Calculations at the MACE-MPA-0 level in MACE 0.3.16 are used here to find at which pressure the volume per atom of Ba2ZrTiO6 (Pmm2) equals 14.079 Å³, within 0.060 Å³. For now, the runs are limited to the settings 0, 3, 6 and 9 GPa.

A first run at 3 GPa comes out at 14.192 Å³. The value so far is too high. Because pressure lowers the volume per atom, the next run uses 9 GPa, which gives 13.668 Å³. The results at 3 GPa and 9 GPa lie on either side of the target. A run at 6 GPa, between them, gives 13.915 Å³. Neither 3 GPa nor 6 GPa is close enough, although these neighbouring settings give results on either side of 14.079 Å³. Of the two, 3 GPa is closer, at 14.192 Å³. A linear estimate between them reaches the target at roughly 4.2 GPa.

All of the runs mentioned above appear in the following table, in the order they were carried out.

| pressure (GPa) | volume per atom (Å³) |
|---|---|
| 3 | 14.192 |
| 9 | 13.668 |
| 6 | 13.915 |